Zn4Be2Se3S3 (Cm): the share of S replaced by Te that gives a lattice parameter c of 8.08 Å within 0.03 Å is sought. Each run uses PBEsol in VASP. We can compute at 0, 33.3, 66.7 and 100 %, and at no setting in between.

First run at 0 % gives 7.54 Å. Run one sat at the edge of the available settings and came out too low. With one side left to search, 33.3 % is next. Result: 7.76 Å.

Drawing a line through the last two results gives about 82 %. At 66.7 % the result is 7.94 Å. The last two runs put the target at about 93 % on a straight line. The closest setting, 100 %, gives 8.08 Å. This result is close enough to 8.08 Å, and the search ends.